Finding the pressure that gives TiSnPb2S6 (Amm2) a chosen volume per atom

The goal here is to find the pressure at which TiSnPb2S6 (Amm2) has a volume per atom of 22.692 Å³, within 0.300 Å³. We answer this with PBEsol, using VASP. The runs can only be made at the following settings: 0, 1, 2 and 4 GPa.

A first calculation at 4 GPa yields 21.997 Å³. We know that pressure lowers the volume per atom. With the current value too low, this points to 2 GPa as the next setting, which gives 22.812 Å³. Since this is close enough to 22.692 Å³, the search is complete.